# Pressure as a control on the lattice parameter c of Cu4SiCO6 (C2)

Calculations with PBE in GPAW are used to determine the pressure at which Cu4SiCO6 (C2) has a lattice parameter c of 5.71 Å, to within 0.02 Å. Calculations are available only at the following settings: 0, 2, 4 and 8 GPa.

At 0 GPa, the initial run returns 5.82 Å. The current value is too high, and the physics offers a clear guide here: pressure usually shortens the lattice parameters. Following this, the search turns to 4 GPa, where the value is 5.63 Å. Fitting a straight line to the last two results gives an estimate of about 2.3 GPa. The nearest available choice is 2 GPa, where the calculation returns 5.72 Å. The value falls within the tolerance, and the search stops here, having used three runs.